## Matching a required minimum direct gap within crystals that contain arsenic

Among 14 crystals that contain arsenic, we look for one whose minimum direct gap equals 3.258 eV within 0.080 eV. Elk 10.4.9 calculates the minimum direct gap at the AM05 level for one candidate at a time. The crystal structures come from an earlier relaxation with PBEsol.

The following table gives the mean atomic mass of every candidate.

```json
[
  {"candidate": "Al3SbAsP", "structure": "P3m1", "mean atomic mass (u)": 51},
  {"candidate": "AlGa2Sb2As", "structure": "P3m1", "mean atomic mass (u)": 81},
  {"candidate": "AlInAs2", "structure": "P-4m2", "mean atomic mass (u)": 73},
  {"candidate": "Al2GaAs3", "structure": "I-4m2", "mean atomic mass (u)": 58},
  {"candidate": "Cs2AgAsCl6", "structure": "Fm-3m", "mean atomic mass (u)": 66},
  {"candidate": "AlAs", "structure": "zinc blende", "mean atomic mass (u)": 51},
  {"candidate": "AlInAsP", "structure": "P3m1", "mean atomic mass (u)": 62},
  {"candidate": "Al2SbAs", "structure": "P-4m2", "mean atomic mass (u)": 63},
  {"candidate": "BAs", "structure": "zinc blende", "mean atomic mass (u)": 43},
  {"candidate": "In2AsP", "structure": "P-4m2", "mean atomic mass (u)": 84},
  {"candidate": "AlGa2AsP2", "structure": "P3m1", "mean atomic mass (u)": 51},
  {"candidate": "Ga2AsP", "structure": "P-4m2", "mean atomic mass (u)": 61},
  {"candidate": "Ag2PbAsI", "structure": "P3m1", "mean atomic mass (u)": 125},
  {"candidate": "In4AsP3", "structure": "I-42m", "mean atomic mass (u)": 78}
]
```

Within crystals that contain arsenic, a higher mean atomic mass mostly means a smaller minimum direct gap, as earlier results show. This trend steers the selection.

The first candidate is AlInAsP, with a minimum direct gap of 1.243 eV.

The value undershoots, so we select BAs, whose mean atomic mass of 43 u is lower. This gives 3.243 eV.

This crystal fits the target of 3.258 eV, and the search stops here.